For ZnCdTe2 (P-4m2), the strain normal to the plane should reach 1.405 %, give or take 0.300 %. The setting varied is the biaxial strain in the (110) plane, and each run uses PBEsol in the unnamed plane-wave code. Runs are available only at the following settings: -2.4, -1.2, +1.2 and +2.4 %.

At +1.2 %, the starting point, the result is -1.520 %. The value so far is too low. Since a crystal that is stretched in a plane usually gets thinner across it, the next setting to try is -2.4 %, and it gives 2.950 %.

A linear estimate based on the last two runs suggests -1.2 %. Since -1.2 % is the nearest setting available, that is where the next run goes. It gives 1.485 %. This is close enough to 1.405 %, so no further runs are needed.

All runs from this section are collected below, in the order in which they were made.

<table>
<tr><th>strain (%)</th><th>normal strain (%)</th></tr>
<tr><td>1.2</td><td>-1.520</td></tr>
<tr><td>-2.4</td><td>2.950</td></tr>
<tr><td>-1.2</td><td>1.485</td></tr>
</table>